**Searching crystals of three elements for a wanted longitudinal speed of sound**

Our aim was to find a candidate among 14 crystals of three elements with a longitudinal speed of sound within 0.20 km/s of 6.86 km/s. The calculations were done one crystal at a time in VASP with PBEsol. We start from the mean nearest-neighbour distances of the candidates, which were calculated before:

```
candidate  structure  mean nearest-neighbour distance (Å)
RuWO5           Amm2                               1.8800
ZrSiTe        P4/nmm                               2.7702
Zn3SeS2         Imm2                               2.3380
B2SbAs           R3m                               2.1157
ZrTiN2         P-6m2                               2.1762
Ge3SnO8         Immm                               1.9059
LiInS2          P3m1                               2.3991
ScInS2          R-3m                               2.6995
LiGa2Co      Heusler                               2.5071
ReMoO6          P4mm                               1.8384
IrWO5           Amm2                               1.8929
GaInSb2          R3m                               2.6947
MgFe3O4        Pm-3m                               2.1223
Ti3AuC         Pm-3m                               2.2384
```

To pick candidates, we used a trend from earlier results for crystals of three elements. There, a larger mean nearest-neighbour distance mostly comes with a lower longitudinal speed of sound.

For ZrSiTe, our first candidate, we get a longitudinal speed of sound of 4.74 km/s.

The result is too low. Ti3AuC, with a mean nearest-neighbour distance of 2.2384 Å, is a candidate with a smaller mean nearest-neighbour distance, and it gives 6.44 km/s.

A linear estimate based on the last two results gives a mean nearest-neighbour distance of about 2.1070 Å. Of the remaining crystals, B2SbAs is closest at 2.1157 Å, and its result is 6.64 km/s.

The linear estimate from the last two results is a mean nearest-neighbour distance of about 1.9807 Å. We chose Ge3SnO8, the nearest of those left at 1.9059 Å, and got 7.55 km/s.

In the end the search came up empty. To hit 6.86 km/s, we would need a crystal whose mean nearest-neighbour distance is between 1.9059 Å and 2.1157 Å, going by the trend in our results and the rule we followed. There is no untried candidate in that range, so we stopped after four runs. The closest value we saw was 6.64 km/s, for B2SbAs.